**Which of the crystals that contain tellurium has the wanted Young's modulus?**

Using PET-OMAD-S+D3(BJ) in UPET, we calculate the Young's modulus of 8 crystals that contain tellurium one at a time until one reaches 39.45 GPa, within 3.00 GPa. Earlier calculations give the volume per atom of each candidate:

| candidate | structure | volume per atom (Å³) |
|---|---|---|
| Cd6TeSe3S2 | P3m1 | 27.008 |
| W2Mo2TeSe6S | P3m1 | 18.922 |
| Cd4Te3Se | Pmm2 | 31.444 |
| BiSb3Te2Se4 | R3m | 26.837 |
| Mo5Te3Se7 | Cm | 19.957 |
| W2Mo2Te5SeS2 | Pm | 20.886 |
| Mg2Cd2Te3Se | Fmm2 | 30.805 |
| MoTeSe | Pmma | 20.817 |

Among crystals that contain tellurium, a larger volume per atom mostly goes with a lower Young's modulus, according to earlier results. This guides our next pick. We start with Cd4Te3Se, whose Young's modulus comes out at 35.26 GPa. We need a higher value, so we choose Mg2Cd2Te3Se, with a smaller volume per atom of 30.805 Å³. Its result is 30.31 GPa. Mg2Cd2Te3Se goes the wrong way. The rule of thumb fails here, and other factors besides the volume per atom matter. Since the value lies below the target, we move to a smaller volume per atom and take Cd6TeSe3S2, at 27.008 Å³. It yields 38.49 GPa. The result lies within the tolerance of the target, which makes this the crystal we seek.